I looked for a crystal among 9 crystals that contain tellurium whose band gap is 1.86 eV to within 0.05 eV, computing one at a time with r2SCAN in VASP 6.6.1. Here are the candidates with their formation energy, taken from earlier calculations:

```
candidate            formation energy (eV/atom)
Cd4HgTe5 (I-4)                           -0.488
NaLaTe2 (R-3m)                           -1.675
ZnPb2Te2Se (I4/mmm)                      -0.401
HgSn2Te2Se (I4/mmm)                      -0.209
Mg2Cd3TeS4 (I-4m2)                       -1.063
ScGeBiTe4 (Cmme)                         -0.483
Hg3PbTe4 (Pm-3m)                         -0.127
Bi4TeSeO4 (Cmmm)                         -1.015
Zn4TeSe3 (P3m1)                          -0.750
```

Among crystals that contain tellurium, those with a higher formation energy have mostly had a smaller band gap in earlier results. That guides which candidate to try.

1. Zn4TeSe3 goes first and gives a band gap of 1.04 eV.
2. Fell short. Next, Mg2Cd3TeS4, whose formation energy is lower at -1.063 eV/atom, gives 1.33 eV.
3. By a linear estimate the target needs a formation energy of about -1.635 eV/atom. I ran NaLaTe2 (-1.675 eV/atom), the nearest remaining, and got 1.84 eV.

This crystal fits, so the search stops.